This search covers 12 crystals that contain antimony. The target is a minimum direct gap of 3.64 eV, within 0.10 eV. We run HSE06@PBE in GPAW for one candidate at a time. The structures used here come from an earlier relaxation with r2SCAN, which is another method. Below is the mean atomic mass of each candidate. These values are already known.

\begin{tabular}{lrr}
\hline
candidate & structure & mean atomic mass (u) \\
\hline
ZnSb & Pbca & 93.57 \\
Al5SbAs3P & Cm & 51.24 \\
NaSbO2 & C2/c & 44.19 \\
K3SbBr6 & Fm-3m & 71.85 \\
BSbO4 & I4\_1/amd & 32.76 \\
NbSbO4 & Pna2\_1 & 46.44 \\
Li3Sb & Fm-3m & 35.65 \\
Zr2Pb4Sb2O13 & Imm2 & 69.66 \\
KSbS2 & C2/c & 56.24 \\
InAlSb2 & R3m & 96.33 \\
BaCdSbF & P4/nmm & 97.62 \\
GePbSb2TeSe4 & Cm & 107.43 \\
\hline
\end{tabular}

Among crystals that contain antimony, the minimum direct gap is mostly smaller where the mean atomic mass is higher. This is known from earlier results. We choose candidates with it in mind.

First we calculate Zr2Pb4Sb2O13. Its minimum direct gap is 3.50 eV. Too low. We move to a lower mean atomic mass and choose KSbS2, whose mean atomic mass is 56.24 u. The result is 2.32 eV. For KSbS2, the value went the wrong way. The rule of thumb does not hold here. The mean atomic mass is not the only factor. The search goes on. A result that low called for a lower mean atomic mass. The next candidate, BSbO4, with a mean atomic mass of 32.76 u, gave 3.59 eV. So this crystal is the one we wanted. We stop.